Here's the question. We have 12 crystals that contain aluminium. Which one has a Debye temperature of 752.4 K, within 20.0 K? We calculate the Debye temperature with PBEsol in the unnamed plane-wave code, one candidate at a time.

The table lists the mean atomic mass for each candidate. We have those numbers already.

```
candidate     structure  mean atomic mass (u)
Al3Cd             P-6m2                 48.34
Al3Pt5             Cmmm                132.04
AlIn2Sb3          P-3m1                103.65
YAlCO            P6_3mc                 35.97
ZrNb3Al2C2         P3m1                 55.99
AlAgSiTe4           I-4                 96.19
CaZrAl2O6        P4/mmm                 28.13
AlRu3Mo2         P4/mmm                 87.02
AlGaO3              R3c                 28.94
AlGa3Bi2As2          Cm                100.49
Al3AsP2            Imm2                 36.30
Al3Rh        Cu3Au type                 45.96
```

Here is a useful trend. Among crystals that contain aluminium, when the mean atomic mass is higher, the Debye temperature is mostly lower. Earlier results show this. We follow it.

1. Let's begin with ZrNb3Al2C2. We get 574.1 K.
2. The value is too low, so we move to a lower mean atomic mass. We take CaZrAl2O6 (28.13 u) and get 834.7 K.
3. Put a straight line through the last two results. It puts the target at a mean atomic mass of about 36.93 u. Of those left, Al3AsP2 comes closest, at 36.30 u. It gives 469.1 K.
4. From the last two points, a straight line gives a mean atomic mass of roughly 29.97 u. AlGaO3 is closest among the rest, at 28.94 u. We get 765.8 K.

Good. This is the crystal we wanted.